Solution: a crystal among crystals of space group Pmmm with a set volume per atom

The task is to find, among 11 crystals of space group Pmmm, one whose volume per atom is 13.5 Å³ to within 0.5 Å³. Each candidate is calculated separately with PBEsol in GPAW 26.7.0. We already know the mean atomic mass of each candidate. The values are these:

| candidate | mean atomic mass (u) |
|---|---|
| Ta2AlIr | 145.28 |
| Cd4TeSeS2 | 90.04 |
| GaInNi4Sn2 | 82.09 |
| CsKCa2P2 | 52.35 |
| WSi2GeO8 | 36.72 |
| NbCoRuMo | 87.21 |
| Ti2Nb2CN3 | 41.95 |
| Co3Pd | 70.80 |
| BaSrHfTiO6 | 54.73 |
| ZrHfNb2Si4 | 70.98 |
| HfTi2NbO8 | 41.26 |

Earlier results for crystals of space group Pmmm show that those with a higher mean atomic mass mostly have a larger volume per atom. This guides the choice.

Our first choice is GaInNi4Sn2, and its volume per atom is 14.5 Å³.

The result is above the target. We therefore turn to a crystal with a lower mean atomic mass, namely ZrHfNb2Si4 (70.98 u), and obtain 16.3 Å³.

The result for ZrHfNb2Si4 moved away from the target, against the rule of thumb, so the mean atomic mass is not all that counts. The search continues. To bring the value down, we pick a crystal whose mean atomic mass is lower: BaSrHfTiO6, at 54.73 u. The result is 13.2 Å³.

No further crystals need to be checked, since this one is within the tolerance of the target.